Sought is the one among 14 crystals that contain niobium whose density equals 6.168 g/cm³ within 0.300 g/cm³. Each candidate is calculated in turn with vdW-DF-cx using SIESTA 5.4.2.

The mean atomic mass, already known, is listed for each candidate below.

| candidate | structure | mean atomic mass (u) |
|---|---|---|
| BaCaNb2O6 | P4mm | 45.92 |
| NbCo6Si2Ge4 | P-6m2 | 61.01 |
| ZrNbPb2O6 | I4mm | 69.45 |
| NbN | NiAs type | 53.46 |
| NaLiNbS2 | P3m1 | 37.39 |
| NbRh3 | Cu3Au type | 100.41 |
| Hf3NbN4 | R-3m | 85.55 |
| LiNbCl6 | R-3 | 39.07 |
| NbReTe3S | P3m1 | 115.66 |
| HfNbMo2S8 | P-6m2 | 59.98 |
| NbCuSe2O7 | Cmcm | 38.76 |
| Ti3NbSi4 | Pm | 43.61 |
| Nb2CoNiSi2 | R-3m | 59.93 |
| Nb2Al3Ni | P6_3/mmc | 54.24 |

For crystals that contain niobium, earlier results point to a trend: a higher mean atomic mass mostly comes with a higher density. The choice of candidates follows it.

The search begins with NbReTe3S, which gives 8.102 g/cm³.

This is too high, so a crystal with a lower mean atomic mass comes next: NbRh3, whose mean atomic mass is 100.41 u. It gives 11.601 g/cm³.

The result for NbRh3 moved away from the target, against the rule of thumb, so the mean atomic mass is not all that counts. The search continues. The next candidate, Nb2Al3Ni, has a lower mean atomic mass (54.24 u), as the last result was too high. It gives 6.089 g/cm³.

This is the crystal that was looked for, and the search ends here.